The task is to find the share of Ge replaced by Sb at which the lattice parameter a of Ge3C (C2/m) reaches 7.593 Å, within 0.030 Å. We answer this with r2SCAN calculations in the unnamed code. The settings we are able to run are 0, 3.33, 8.33 and 16.67 %, and no others.

At 16.67 %, our first calculation gives 7.886 Å. The first run used the setting at one end of the range, and its result was already too high. That leaves only the settings on one side, so the next run uses 3.33 %, which gives 7.445 Å. A straight line through the last two runs reaches the target at about 7.8 %. The nearest setting available is 8.33 %, which gives 7.594 Å. That is close enough to 7.593 Å, and the search ends after three runs.